## Searching point defects in crystals that contain antimony for a target substitution energy

We screened 11 point defects in crystals that contain antimony for a substitution energy of −0.463 eV, within 0.050 eV, by calculating one candidate at a time with PBE+D3(BJ) in Quantum ESPRESSO. The following table lists the candidates together with their distance to the site's neighbours, taken from earlier calculations.

| candidate | crystal structure | defect | mean distance to neighbours (Å) |
|---|---|---|---|
| BiSbTe2S | R3m | Br-doped, cell of 35 atoms | 3.134 |
| SbBr3 | C2/m | I-doped, cell of 32 atoms | 3.003 |
| Sb2Te2S | P1 | Bi-doped, cell of 30 atoms | 2.783 |
| Sb2AsS2 | C2/m | Te-doped, cell of 30 atoms | 2.830 |
| SbI4 | Imma | Pb-doped, cell of 30 atoms | 3.210 |
| Sb4SeS5 | Cm | Pb-doped, cell of 30 atoms | 2.927 |
| BiSb3Te5S | R3m | As-doped, cell of 40 atoms | 2.781 |
| SbSeI | Pnma | Br-doped, cell of 24 atoms | 2.965 |
| BiSb3Te3Se3 | R3m | As-doped, cell of 30 atoms | 2.788 |
| SbSBr | Pnma | As-doped, cell of 24 atoms | 2.729 |
| BiSbTe2Se | R3m | Zn-doped, cell of 35 atoms | 2.837 |

Earlier results for point defects in crystals that contain antimony showed that those with a larger distance to the site's neighbours mostly had a lower substitution energy. This trend guided the choice of candidates.

1. For Br-doped BiSbTe2S, calculated first, the substitution energy came out as 0.310 eV.
2. As the result was too high, Pb-doped SbI4 followed, with a larger distance to the site's neighbours of 3.210 Å. It gave −0.459 eV.

This crystal was therefore identified as the one sought, and the search ended after two runs.